Target: a minimum direct gap of 2.991 eV for BAs (zinc blende), within 0.020 eV. The biaxial strain in the (001) plane is varied. Runs use PBEsol in ABINIT. Runs are available only at 0, +0.75, +1.5 and +2.25 %.

Starting at 0 % gives 3.244 eV. The first run used the setting at the end of the range, and its value was too high. Only settings on one side remain. The next run uses +0.75 % and gives 3.111 eV. The last two runs, joined by a straight line, point to about +1.43 %. The closest available setting is +1.5 %, which gives 2.983 eV. This is within the tolerance. The search ends.